### Reaching a wanted mean nearest-neighbour distance in ZnS (P6_3mc) by adjusting the biaxial strain in the (0001) plane

Using PET-OMat-S+D3(BJ) in UPET, we search for the biaxial strain in the (0001) plane at which the mean nearest-neighbour distance of ZnS (P6_3mc) equals 2.3325 Å to within 0.0004 Å. Here the choice is limited: a run can be performed at 0, +0.5, +1 and +1.5 %, and at no other setting.

We begin at 0 %, where the calculation yields 2.3288 Å. To correct a value that is too low, we use the fact that stretching a crystal usually moves its atoms apart. It points to +0.5 % as the next setting, for which we find 2.3327 Å. The result therefore lies close enough to the target of 2.3325 Å, and we stop after two runs.